## Screening point defects in crystals that contain carbon for a target defect formation energy

To find a defect formation energy of 4.207 eV, within 0.200 eV, among 14 point defects in crystals that contain carbon, we calculate the defect formation energy of single candidates in turn, with PET-OMat-S in UPET. We start from values of outward shift of the neighbours that were already calculated for every candidate:

| candidate | crystal structure | defect | mean outward shift of neighbours (Å) |
|---|---|---|---|
| TaNbCN | Amm2 | Nb vacancy (site 1 of 3), cell of 23 atoms | −0.003 |
| SiC4 | R3m | C vacancy (site 7 of 8), cell of 39 atoms | 0.113 |
| Si4Ge2SnC3 | P3m1 | Ge vacancy (3-fold site), cell of 29 atoms | −0.427 |
| Zr8C3N5 | Cm | C-on-N antisite (site 5 of 5), cell of 32 atoms | −0.007 |
| Si3GeSn2C4 | R3m | C vacancy (site 2 of 4), cell of 29 atoms | 0.060 |
| NbC | zinc blende | Nb vacancy, cell of 31 atoms | 0.162 |
| TiNbC2 | P4/mmm | Ti-on-Nb antisite, cell of 32 atoms | −0.024 |
| TiCrC2 | R-3m | Ti vacancy, cell of 27 atoms | 0.000 |
| Si3Ge2C | P3m1 | C-on-Si antisite (next to 1 C), cell of 24 atoms | −0.330 |
| ScTaInC | P-6m2 | In vacancy (next to 6 In and 6 Ta), cell of 31 atoms | −0.014 |
| HfMoCN | P3m1 | Hf-on-Mo antisite, cell of 36 atoms | 0.073 |
| ZrTi3C3N | R3m | Ti vacancy (site 3 of 3), cell of 31 atoms | 0.087 |
| ZrSiC2 | Pmc2_1 | C-on-Si antisite, cell of 32 atoms | 0.200 |
| Si6GeC5 | Cm | Ge-on-C antisite (site 2 of 5), cell of 24 atoms | 0.267 |

We let earlier results for point defects in crystals that contain carbon guide the choice. In those, a larger outward shift of the neighbours mostly came with a higher defect formation energy.

Our first candidate, the C-on-Si antisite in ZrSiC2, has a defect formation energy of 2.854 eV. The value lies below the target. Moving to a larger outward shift of the neighbours, we calculate the Ge-on-C antisite in Si6GeC5, whose outward shift of the neighbours is 0.267 Å, and get 4.098 eV. That is close enough to the target of 4.207 eV, so this crystal is our answer.